Worked problem: a target volume per atom among crystals of space group R-3

The task is to find, among 9 crystals of space group R-3, one with a volume per atom of 13.5 Å³ within 0.1 Å³. Each candidate is calculated in turn with SevenNet-l3i5 in SevenNet.

Known in advance is the mean atomic mass of every candidate:

| candidate | mean atomic mass (u) |
|---|---|
| MgRuO3 | 34.7 |
| ScInO3 | 41.6 |
| LiAsO3 | 26.0 |
| La2AlBiO6 | 61.0 |
| La2ZnSnO6 | 55.8 |
| ScGaO3 | 32.5 |
| ScAlO3 | 24.0 |
| La2TiFeO6 | 47.8 |
| NiSnO3 | 45.1 |

Earlier results for crystals of space group R-3 show that those with a higher mean atomic mass mostly have a larger volume per atom. This guides the choice of the next candidate.

First comes LiAsO3. Its volume per atom is 10.0 Å³. That is too low, so a crystal with a higher mean atomic mass comes next: La2ZnSnO6, with a mean atomic mass of 55.8 u. It gives 13.5 Å³. Here the crystal meets the target of 13.5 Å³, and no further candidates need checking.